Goal: find the thickness of a film with (010) faces that gives Ta3CN2 (Amm2) a density of states near the Fermi level of 0.343 states/eV per atom, to within 0.008 states/eV per atom. Method: PBE in Quantum ESPRESSO 7.5. The available settings are 4.6, 9.2, 13.8 and 18.5 Å. No other values can be run.

First run: 4.6 Å. Result: 1.056 states/eV per atom. The first run used the setting at one end of the range, and its value came out too high. Only settings on one side remain, so 13.8 Å is next. It gives 0.367 states/eV per atom.

Not far enough yet. The next run goes on to 18.5 Å. It gives 0.348 states/eV per atom. That is close enough to 0.343 states/eV per atom. We stop here.